The aim is the biaxial strain in the (100) plane that brings the strain normal to the plane of ZrTi3Si4 (Pm) to 1.2 %, within 0.1 %. Calculations with PET-MAD-S 1.6 in UPET 0.3.1 answer this. Calculations are available only at -2.4, -1.2, +1.2 and +2.4 %.

The calculation at +1.2 % comes first and gives -0.6 %. The result is too low. It is known that a crystal that is stretched in a plane usually gets thinner across it, which points to -2.4 %. The run at -2.4 % gives 1.2 %. The result matches the target of 1.2 % within tolerance, and no further runs are needed.